At which pressure does In3Ni2Au (Cccm) have a density of 9.672 g/cm³, within 0.030 g/cm³? To be answered by PBE calculations in SIESTA 5.4.2. Runs are available only at 0, 2.5, 5 and 7.5 GPa.

Initial setting 2.5 GPa, result 9.463 g/cm³. The result is too low, and pressure raises the density. That points to 5 GPa, which was run next and gives 9.678 g/cm³. This is within the tolerance around the target of 9.672 g/cm³, so the search ends here after two runs.